Which of 9 crystals of space group P3m1 that contain nitrogen has a density of 4.514 g/cm³, to within 0.200 g/cm³? We calculate the density for one candidate at a time, using SCAN in VASP. The following table gives the mean atomic mass of each candidate. These values are already known.

```
candidate   mean atomic mass (u)
EuGeN2                        63
YGaN2                         47
Zr3Hf2VN6                     64
GaInN2                        53
Zr3Hf2NbN6                    67
ScGaN2                        36
TiVMoN3                       39
Ga2PN                         46
Zr3Hf2TaN6                    75
```

We can use earlier results for crystals of space group P3m1 that contain nitrogen here: those with a higher mean atomic mass mostly have a higher density, so this guides the choice.

The first candidate is GaInN2. Its density comes out as 6.568 g/cm³. We are above the target, so we go to TiVMoN3, whose mean atomic mass is lower at 39 u. This gives 7.009 g/cm³. With TiVMoN3, we have moved away from the target despite the rule of thumb. The mean atomic mass alone does not decide the result, and we carry on searching. We are above the target, so we go to ScGaN2, whose mean atomic mass is lower at 36 u. This gives 4.590 g/cm³. That is within the tolerance. ScGaN2 has the required value, 4.590 g/cm³, found in three runs.